**Screening crystals of three elements for a target density**

The target is a density of 11.5 g/cm³, within 0.3 g/cm³, among 12 crystals of three elements. We evaluate the candidates singly with PET-OMat-S in UPET.

The following table lists the mean atomic mass, known beforehand for every candidate.

| candidate | mean atomic mass (u) |
|---|---|
| In6As5P (Cm) | 91.21 |
| MgCdSe2 (P6_3mc) | 73.66 |
| TaCu3Se4 (P-43m) | 85.93 |
| Fe2Ni5Pt (Pmmm) | 75.03 |
| Hg4Te3Se (P-43m) | 158.02 |
| In8Sb5As3 (Pm) | 109.51 |
| FeNiIr2 (P-6m2) | 124.74 |
| CoIr3Si4 (Pm) | 93.49 |
| La2Ir2I (P6_3/mmc) | 157.83 |
| Ge4Sn3S7 (C2/m) | 62.22 |
| NaClO4 (Cmcm) | 20.41 |
| Ta4AsP3 (C2) | 111.46 |

Earlier results for crystals of three elements show that those with a higher mean atomic mass mostly have a higher density. This guides the choice of candidates. The first candidate is Ge4Sn3S7, and its density comes out as 4.6 g/cm³. The value falls short, so we move to FeNiIr2, with a higher mean atomic mass of 124.74 u. It returns 16.2 g/cm³. A linear estimate from the last two results suggests a mean atomic mass of about 99.41 u. Among those left, CoIr3Si4 is closest with 93.49 u. Its result is 11.3 g/cm³. This crystal meets 11.5 g/cm³, and the search concludes.